**MgCdTe2 (P3m1): reaching a set lattice parameter c by adjusting pressure**

The question for MgCdTe2 (P3m1) is at which pressure its lattice parameter c reaches 7.4572 Å, within 0.0200 Å. I am answering it with PBEsol calculations in Quantum ESPRESSO 7.5. I have set up calculations at 0, 2, 4 and 8 GPa only. Settings between these values are not possible.

I started at 2 GPa, which gives 7.3529 Å. The value so far was too low. Since pressure usually shortens the lattice parameters, I moved to 0 GPa, on the side this points to, and obtained 7.4669 Å. Since this is within the tolerance, no further runs were needed.